Here the biaxial strain in the (001) plane is varied until the volume per atom of WMoSi4 (P4/nmm) comes to 13.1 Å³, allowing 0.1 Å³ either way. Each run is a PBEsol calculation in VASP. Of all the settings one might want, only -1, 0, +1 and +2 % can actually be computed.

The first calculation is at +2 % and yields 13.8 Å³. So far the result is too high, and because stretching a crystal usually gives it more volume, the search moves to +1 %. That run gives 13.6 Å³. A linear estimate based on the last two runs suggests −1.5 %. The closest setting is −1 %, and the calculation there gives 13.1 Å³. That counts as a match for the target, and the search is finished after three runs.